## Finding the share of Al replaced by Ga that gives ThAlRh (P-62m) a desired density

At which share of Al replaced by Ga does the density of ThAlRh (P-62m) come to 9.66 g/cm³, within a tolerance of 0.07 g/cm³? To answer this, a series of PET-MAD-S 1.6 calculations was run in UPET. Calculations are available only at 0, 33.3, 66.7 and 100 %, so the answer can be given only in terms of these settings.

The search begins at 66.7 %, where the calculation yields 10.59 g/cm³. Since the result is too high and the direction of change is not yet known, a second run is carried out at 100 %, which yields 11.04 g/cm³.

This moved the value away from the target, and the search therefore turns to the other side, at 33.3 %, which yields 10.14 g/cm³. The last step went in the right direction but not far enough, so the next run is made further on, at 0 %, giving 9.70 g/cm³. This lies within the tolerance of the target, and the search therefore ends here.

For reference, the table that follows lists every run discussed so far, arranged in the sequence in which it was performed.

| share replaced (%) | density (g/cm³) |
|---|---|
| 66.7 | 10.59 |
| 100 | 11.04 |
| 33.3 | 10.14 |
| 0 | 9.70 |